Target: a strain normal to the plane of -2.604 % (within 0.200 %) for AlIn3P4 (P-43m). The biaxial strain in the (001) plane is varied and each setting is calculated with PBE in CP2K. Calculations are available only at -2.4, -1.2, +1.2 and +2.4 %.

First run: -2.4 %, giving 2.421 %. The current result is too high, and a crystal that is stretched in a plane usually gets thinner across it. The search therefore moves to -1.2 %. This gives 1.224 %. Drawing a straight line through the last two runs puts the target near +2.6 %. The closest available setting is +2.4 %, which gives -2.521 %. The result meets the target of -2.604 % within the tolerance. The search is complete.